# Indium-doped crystals: selection by maximum gap near the Fermi level

Task: find which of 9 indium-doped crystals has a maximum gap near the Fermi level of 0.6 eV, within 0.1 eV. Maximum gap near the Fermi level calculated one candidate at a time with PBEsol in VASP. Candidates with their distance to the site's neighbours, as calculated before:

```
candidate   crystal structure                                                              defect  mean distance to neighbours (Å)
Li4Zn4As3P              P-43m                                          In-doped, cell of 24 atoms                           2.6609
PbF2                     Pnma                                          In-doped, cell of 24 atoms                           2.4142
Zn2SeS                  P-4m2                                          In-doped, cell of 32 atoms                           2.5911
GaAlSb2                    Pm                                          In-doped, cell of 24 atoms                           2.7769
MgCdTe2                   R3m  In-doped, −2% biaxial strain in the (0001) plane, cell of 28 atoms                           2.9002
HfSn3O8                  P2/m                                          In-doped, cell of 24 atoms                           2.1505
Al2O3                    R-3c                                          In-doped, cell of 40 atoms                           2.1137
Mg3Pb3SeS5               P3m1                                          In-doped, cell of 48 atoms                           2.8837
SrSnO3                   Imma                                          In-doped, cell of 30 atoms                           2.1343
```

Guide for the search: in earlier results for indium-doped crystals, maximum gap near the Fermi level mostly falls as distance to the site's neighbours rises, a larger distance to the site's neighbours going with a smaller maximum gap near the Fermi level.

The first candidate, In-doped GaAlSb2, gives 0.4 eV. This is too low, so the next candidate has a smaller distance to the site's neighbours: In-doped Li4Zn4As3P, with 2.6609 Å. It gives 0.6 eV. This is the crystal sought. Search closed.